Among 11 crystals of space group C2, the target is a band gap of 4.975 eV to within 0.100 eV. Calculations use PBE0 in VASP and treat one candidate at a time. The geometries come from a prior relaxation with PBE. The following table gives the known mean atomic mass of every candidate.

| candidate | mean atomic mass (u) |
|---|---|
| TaNbP2 | 84 |
| Si3SnO8 | 28 |
| CdSi2SnO7 | 36 |
| Si2GeSnO8 | 31 |
| TiSi2O6 | 22 |
| CdSi2PbO7 | 44 |
| SiGeO4 | 27 |
| Si3GeO8 | 24 |
| ZnCdP2O7 | 32 |
| NaCrP2S7 | 33 |
| TiCdSi2O7 | 30 |

Earlier results show a trend for crystals of space group C2. Those whose mean atomic mass is higher mostly have a smaller band gap, and this guides the selection.

The first candidate is TiCdSi2O7, with a band gap of 5.234 eV. The result exceeds the target. Moving to a higher mean atomic mass, we take ZnCdP2O7 (32 u), which gives 5.834 eV. The result for ZnCdP2O7 departs from the expected trend, which shows that the mean atomic mass is only a rough guide. The search proceeds. To bring the value down, CdSi2SnO7 is chosen for its higher mean atomic mass of 36 u. It yields 5.041 eV. With this result the crystal in question is found, after three runs.